## Matching a wanted band gap within crystals of space group Cm

I looked for a crystal among 10 crystals of space group Cm whose band gap is 3.6 eV to within 0.1 eV, computing one at a time with HSEsol in VASP. The crystal structures used here were relaxed with r2SCAN first.

Known mean atomic mass of each candidate:

```
candidate,mean atomic mass (u)
HfIn2SiO7,49.84
AlGaIn2O6,42.23
Y3Sc2Ga3N8,42.37
Y3Sc2In3N8,50.82
Ti2SnPb3O9,65.34
Al2Se2S,48.79
HgZnTe2,130.29
In2SiGeO7,40.21
MgZn2O3,33.84
AlGa2In3As6,80.03
```

For crystals of space group Cm, previous calculations show mean atomic mass and band gap mostly moving in opposite directions: a higher mean atomic mass, a smaller band gap. The choice follows from that.

1. First candidate HfIn2SiO7, result 4.3 eV.
2. Since the value is too high, the next candidate is Ti2SnPb3O9, whose mean atomic mass is higher (65.34 u). Result: 3.6 eV.

This crystal fits, so the search stops.